Search for the share of Hf replaced by Nb at which HfC (rock salt) reaches a set volume per atom

I want to find the share of Hf replaced by Nb at which HfC (rock salt) has a volume per atom of 11.5 Å³, within 0.1 Å³. For this, I run PBEsol calculations in VASP. My calculations are restricted to the settings 0, 25, 50, 75 and 100 %, so I cannot evaluate any value in between.

Run 1 is at 100 %. It gives 11.0 Å³. Because the starting setting was already at the edge of the range and its result was too low, the search can only move in one direction. I take 50 % and obtain 11.6 Å³. The target of 11.5 Å³ is reached at 50 %, with 11.6 Å³. This concludes the search after two runs.